# Search over strain along [0001] under uniaxial stress for a prescribed density of LiHf2InO6 (R3)

This section describes a search for the strain along [0001] under uniaxial stress at which the calculated density of LiHf2InO6 (R3) equals 7.92 g/cm³ within 0.01 g/cm³. All runs used WC as implemented in SIESTA 5.4.2. Runs are available at -2, -1, 0, +1 and +2 % and at no other settings.

At −2 %, the calculated value is 7.96 g/cm³. The current value is too high. As stretching a crystal usually lowers its density, the appropriate next setting is −1 %, and this yields 7.91 g/cm³.

This lies within the tolerance, and the search ends here. Interpolated between the calculated settings, the exact value 7.92 g/cm³ lies at approximately −1.20 %.